Using PET-OMAD-S in UPET 0.3.1, candidates from 12 crystals that contain germanium are calculated in turn to find a mean nearest-neighbour distance of 2.429 Å, within 0.040 Å. Known mean atomic mass of each candidate:

```
candidate      structure  mean atomic mass (u)
NaLiSi2Ge2N6          Cm                    26
Si5Ge3               R3m                    45
Ge3Sn3TeSe3S2       Amm2                    84
CdCu2GeSe4           I-4                    79
ScCdGe            P6_3mc                    77
Si2GeSn              R3m                    62
PdPt3Ge4              Pm                   123
Si5GeN8               Cc                    23
NaGe2          CdI2 type                    56
Sr3Ga3Si2GeH3         R3                    50
Si4Ge3C            P-43m                    43
ZrHfTiGeO8           I-4                    43
```

The choice follows earlier results for crystals that contain germanium: those with a higher mean atomic mass mostly have a larger mean nearest-neighbour distance as well.

The search begins with Si4Ge3C, whose mean nearest-neighbour distance is 2.135 Å.

To raise the result, the next crystal has a higher mean atomic mass: Si2GeSn, at 62 u. Its calculation gives 2.447 Å.

Found after two runs: this crystal is within the tolerance of the target value.